I look among 12 crystals that contain aluminium for one with a volume per atom of 22.904 Å³ within 0.600 Å³, calculating each candidate in turn with PBE in CP2K 2026.2. For all candidates, the mean atomic mass is known in advance:

```
candidate          structure  mean atomic mass (u)
Al4CuPt                 I422                  61.1
LaYAl2O6               P-3m1                  37.8
Al2InBN4                P3m1                  29.5
Al4SbAs3                  Cm                  56.8
LuAlO3              P6_3/mmc                  50.0
VAl                   P4/mmm                  39.0
AlGaO3      cubic perovskite                  28.9
AlB2AsP2                P3m1                  30.9
AlAgTe2                I-42d                  97.5
Al4NiCu2Pt              Pmmm                  61.1
AlGaSe3                   Cm                  66.7
Al2S3                     Cc                  30.0
```

Among crystals that contain aluminium, those with a higher mean atomic mass have mostly shown a larger volume per atom in earlier results. I relied on this when selecting candidates.

My first calculation is for Al4NiCu2Pt and gives 13.435 Å³. Since the value is below the target, I choose AlAgTe2, whose mean atomic mass is higher at 97.5 u. Its result is 31.625 Å³. Too high, so next comes AlGaSe3 with a lower mean atomic mass of 66.7 u, giving 23.240 Å³. With this result, the search is complete. This is the crystal I was after.